Goal: among 12 crystals of three elements, one with a minimum direct gap of 3.08 eV, within 0.10 eV. The minimum direct gap is calculated per candidate with mBEEF in VASP.

The mean atomic mass needs no new calculation. Its values for all candidates are:

| candidate | mean atomic mass (u) |
|---|---|
| CdHgS2 (R3m) | 94 |
| Al2HgTe4 (P-42m) | 109 |
| NaLi2Sb (Heusler) | 40 |
| CdZnS2 (I-42d) | 60 |
| LaYSe3 (Pnma) | 93 |
| MgSiAs2 (I-42d) | 51 |
| LiAlS2 (P6_3/mmc) | 25 |
| InAgO2 (R-3m) | 64 |
| Al2CdTe4 (P-42m) | 97 |
| Ba2MgS3 (P-3m1) | 66 |
| ZnBeS2 (I-42d) | 35 |
| RuWO4 (I4_1md) | 58 |

Earlier results for crystals of three elements suggest a rule. Those with a higher mean atomic mass mostly show a smaller minimum direct gap, and this steers the choice. The search begins with InAgO2, which gives 1.56 eV. This is too low, so the next candidate has a lower mean atomic mass: LiAlS2, with 25 u. It gives 3.11 eV. This crystal meets the target of 3.08 eV, and the search stops here.